We searched among 12 films with (11-20) faces for one with an ionisation energy of 5.6 eV, within 0.1 eV, calculating the ionisation energy with WC in SIESTA for one candidate at a time. All calculations were performed on structures that had previously been relaxed with r2SCAN.

The following table gives, for each candidate, the band gap known from earlier calculations.

```
candidate,crystal structure,film,band gap (eV)
SiC2(11-20),P3m1,5.9 Å,0.377
In5Sb2AsP2(11-20),R3m,6.5 Å,0.479
GeSn4Te4Se(11-20),R3m,8.7 Å,0.740
MgHgTe2(11-20),R3m,6.9 Å,1.556
Al3AsPN(11-20),P3m1,3.7 Å,1.654
Ga2In3As5(11-20),R3m,6.3 Å,0.468
Zn5Te4Se(11-20),R3m,4.2 Å,2.771
GaAlN2(11-20),P3m1,7.9 Å,2.170
In5As4P(11-20),R3m,4.3 Å,1.713
SnPb2Te2Se(11-20),P-3m1,8.9 Å,0.768
SrCuAs(11-20),P6_3/mmc,6.3 Å,0.177
BaS(11-20),NiAs type,10.9 Å,1.642
```

Among films with (11-20) faces, earlier results indicate that a larger band gap is mostly accompanied by a higher ionisation energy. This relation was used to select the next candidate.

The initial calculation, for SiC2(11-20), gives 5.1 eV.

The value falls short of the target, and we therefore selected SnPb2Te2Se(11-20), whose band gap of 0.768 eV is larger. Its calculation gives 4.5 eV.

The value for SnPb2Te2Se(11-20) departs further from the target, against the expected trend, so the band gap evidently does not determine the outcome on its own. We nevertheless continued the search. As the value lies below the target, the search continued with GaAlN2(11-20), which has a larger band gap of 2.170 eV and gives 5.6 eV.

Its value matches the target of 5.6 eV within the tolerance, so this is the crystal that was sought.